The question is which of these 12 crystals that contain aluminium has an effective hole mass of 0.243 mₑ, within 0.020 mₑ. The effective hole mass is calculated with PBE+D3 in CP2K 2026.2, one candidate at a time. For each candidate, the band gap from earlier calculations is as follows.

```
candidate,structure,band gap (eV)
Al4SbAs2P,Cm,0.91
Al3InSb2As2,Pmm2,0.39
Lu2AlGaO6,C2/m,3.33
Al2In3As4P,R3m,0.31
Al5In3Sb4As2P2,Cm,0.41
Al4In8SbAsP10,Cm,0.56
AlGa2InS6,R3,0.76
AlGaInP3,P3m1,0.84
AlInP2,Pmc2_1,1.55
AlIn2AsP2,I-4m2,0.79
Al5B2As5P2,R3m,0.46
Al3AsP2,Imm2,1.49
```

Among crystals that contain aluminium, a larger band gap has mostly gone with a larger effective hole mass in earlier results, so the next candidate is chosen accordingly.

The search begins with Al3AsP2, which gives 0.313 mₑ. That is too high, so the next pick has a smaller band gap: Al4SbAs2P, with 0.91 eV. It gives 0.243 mₑ. The value is acceptably close to 0.243 mₑ, which makes this crystal the answer.